The problem is to find the share of Y replaced by Sc at which the density of states near the Fermi level of YCu (CsCl type) reaches 0.745 states/eV per atom, within 0.005 states/eV per atom. Calculations with LDA in SIESTA are used to answer it. The search is restricted to the settings at which runs can be performed, namely 0, 25, 50, 75 and 100 %.

Starting at 75 %, we obtain 0.762 states/eV per atom.

This value is too high. One run alone cannot show which way to go, so we next calculate at 100 %, with the result 0.781 states/eV per atom.

A straight line through the last two runs reaches the target at about 53 %. The nearest available setting is 50 %, which gives 0.747 states/eV per atom.

This value is close enough to 0.745 states/eV per atom, and the search is complete after three runs.

The table that follows records each of the preceding runs, listed in the order in which they were carried out.

\begin{tabular}{lr}
\hline
share replaced (\%) & DOS within 0.4 eV of the Fermi level (states/eV per atom) \\
\hline
75 & 0.762 \\
100 & 0.781 \\
50 & 0.747 \\
\hline
\end{tabular}